**Candidates among crystals of 5 elements for a specified mean nearest-neighbour distance**

Using PET-OMat-S in UPET, I calculate the mean nearest-neighbour distance of one candidate at a time, looking among 14 crystals of 5 elements for a value of 2.5451 Å within 0.0500 Å.

Below, I list the known mean atomic mass of every candidate.

```
candidate      structure  mean atomic mass (u)
Al4In2BiAs4P        P3m1                 73.10
AlGaIn2Se3S3          P1                 65.94
InGeSnSb3Te8          Pm                120.87
KEuHfMoO6          F-43m                 56.15
Ru2PbAs2H2O10       C2/m                 42.42
SrCaTiSnO6           I-4                 39.03
Sc2TaNbRu4Si4         Pm                 73.37
TaCuAg2Te2S2        Cmm2                 97.44
Y2Sc2AlPN4          Imm2                 38.17
Ti4Ni2WMoSi8          Cm                 50.83
In4B4As3PN4         P3m1                 50.89
Zr2TaNbC2N2           Pc                 63.54
Ga4In8Sb10PN        P3m1                102.50
Cs2InBiBr4Cl2     I4/mmm                 98.01
```

I rely on a trend from earlier results for crystals of 5 elements: those whose mean atomic mass is higher mostly have a mean nearest-neighbour distance that is larger.

First, Cs2InBiBr4Cl2: 3.1010 Å.

That is too high, so I turn to a crystal with a lower mean atomic mass: Zr2TaNbC2N2, at 63.54 u. It gives 2.2318 Å.

From a straight line through the two latest results, the target lies near a mean atomic mass of 75.96 u. Sc2TaNbRu4Si4, with 73.37 u, is closest and gives 2.5332 Å.

This crystal meets the target, which ends the search after three runs.